Among 15 crystals of space group Amm2 that contain iron, I looked for one with a mean nearest-neighbour distance of 2.4741 Å to within 0.0200 Å. The calculations were done with SevenNet-0 in SevenNet 0.13.0, one candidate at a time. The table below gives the known mean atomic mass of each candidate.

```
candidate,mean atomic mass (u)
MnFe2Co2Ni7,57.9
Ba2NbFeO6,51.9
FeCu2Sn,75.4
FeNiB2,34.0
MnFeB2,33.1
Mn3Ga2Fe3,59.0
Fe3NiPdPt,88.0
FeAuSe2,102.7
KHf2FeO6,54.8
MnFe2Ni3B6,34.0
YFeNi2Pt2,108.7
FeCoB2,34.1
Fe2CoNi3B6,34.3
Ti4Ga2FeCo5,56.8
Fe5Co2Pd2Pt,80.5
```

For crystals of space group Amm2 that contain iron, earlier results suggest that the mean atomic mass and the mean nearest-neighbour distance mostly rise together: a higher mean atomic mass tends to mean a larger mean nearest-neighbour distance. I chose the candidates with this in mind.

1. Starting with FeNiB2, the result was 1.9534 Å.
2. Too low, so the search moved to a higher mean atomic mass. The next candidate, Fe5Co2Pd2Pt with 80.5 u, gave 2.4991 Å.
3. Drawing a straight line through the last two results, the target should lie near a mean atomic mass of 78.4 u. The closest remaining candidate is FeCu2Sn (75.4 u), which gave 2.5834 Å.
4. With FeCu2Sn, the result went the wrong way, which shows that the mean atomic mass doesn't decide everything. I continued the search. Since the result is above the target, I moved to a lower mean atomic mass and took Mn3Ga2Fe3 (59.0 u), which gave 2.4727 Å.

Since that is close enough to 2.4741 Å, this crystal is the one the search was meant to find, and the search ends after four runs.